## A wanted substitution energy among antimony-doped crystals that contain tin

Among 11 antimony-doped crystals that contain tin, we seek one whose substitution energy is 0.81 eV, to within 0.05 eV. Runs in the unnamed plane-wave code with PBEsol give the substitution energy candidate by candidate.

The change in volume per atom of each candidate is known from earlier calculations and appears below.

| candidate | crystal structure | defect | change in volume (%) |
|---|---|---|---|
| Ag4SnBi | F-43m | Sb-doped, cell of 24 atoms | −0.52 |
| Ti2Sn | P6_3/mmc | Sb-doped, cell of 36 atoms | −0.07 |
| SiGe2Sn | R3m | Sb-doped, cell of 32 atoms | 2.05 |
| Si3Ge4Sn | I2_12_12_1 | Sb-doped, cell of 32 atoms | 2.41 |
| GeSn | P-3m1 | Sb-doped, cell of 36 atoms | 1.77 |
| Th2Sn3Bi3 | R-3m | Sb-doped, cell of 32 atoms | 0.06 |
| AuSn2 | Pbca | Sb-doped, cell of 24 atoms | 0.16 |
| Sn2PbSe2S | P3m1 | Sb-doped, cell of 24 atoms | 0.47 |
| Ir5Sn7 | I4mm | Sb-doped, cell of 36 atoms | 0.16 |
| Si2GeSnC2 | Imm2 | Sb-doped, cell of 30 atoms | 3.62 |
| HgSn2Pb3Se6 | P-1 | Sb-doped, cell of 36 atoms | −0.33 |

In antimony-doped crystals that contain tin, a larger change in volume per atom usually comes with a higher substitution energy, according to earlier results. The search relies on this.

The first candidate is Sb-doped Ti2Sn, with a substitution energy of −0.12 eV.

That is too low, so the next candidate has a larger change in volume per atom: Sb-doped GeSn, at 1.77 %. It gives 0.27 eV.

Since the value is too low, we choose Sb-doped SiGe2Sn, whose change in volume per atom is larger at 2.05 %. Its result is 0.39 eV.

The value is too low. Next comes Sb-doped Si3Ge4Sn, with a larger change in volume per atom of 2.41 %, and it gives 0.81 eV.

This crystal meets the target of 0.81 eV. The search ends after four runs.